Determination of the biaxial strain in the (001) plane that yields a prescribed density in YSe (rock salt)

At which biaxial strain in the (001) plane does the density of YSe (rock salt) come to 6.389 g/cm³, within 0.020 g/cm³? This is determined below with PBEsol in VASP. The settings considered here are restricted to -3, -2, -1 and 0 %.

A first calculation at 0 % gives 6.048 g/cm³. It is known that stretching a crystal usually lowers its density. With the current value too low, the calculation was therefore repeated at -2 %, which yielded 6.272 g/cm³. A linear estimate from the last two runs places the target near -3.0 %. The closest setting available is -3 %, and it yields 6.390 g/cm³. With this value, the target of 6.389 g/cm³ is met within the tolerance, so the search was ended after three runs.

In the table below, the runs are reproduced in the order in which they were made.

```json
[
  {"strain (%)": 0, "density (g/cm³)": 6.048},
  {"strain (%)": -2, "density (g/cm³)": 6.272},
  {"strain (%)": -3, "density (g/cm³)": 6.390}
]
```